Target: a band gap of 5.115 eV for MgSiO3 (C2/c), within 0.006 eV. The setting varied is strain along [001] under uniaxial stress, and each run is carried out with SCAN in VASP. The geometries used here were obtained from an earlier relaxation with PBE. Only the settings -2, -1, 0, +1 and +2 % are available for runs in this workflow.

The first run, at 0 %, gives 5.070 eV.

The result falls short of the target. To establish the direction, a further run is made at -2 %, returning 5.119 eV. This meets the target of 5.115 eV within the tolerance, which concludes the search.